Question: at which biaxial strain in the (0001) plane does the strain normal to the plane of In4SbAs3 (P3m1) reach 1.4 %, within 0.1 %? Answered by calculations with GFN1-xTB in tblite. The admissible settings are -1.6, -0.8, +0.8 and +1.6 %, and no others.

First run, at +0.8 %: -0.7 %.
The value is too low. Given that a crystal that is stretched in a plane usually gets thinner across it, the appropriate next setting is -1.6 %. The run with -1.6 % gives 1.4 %.
This is close enough to the target, and the search ends here after two runs.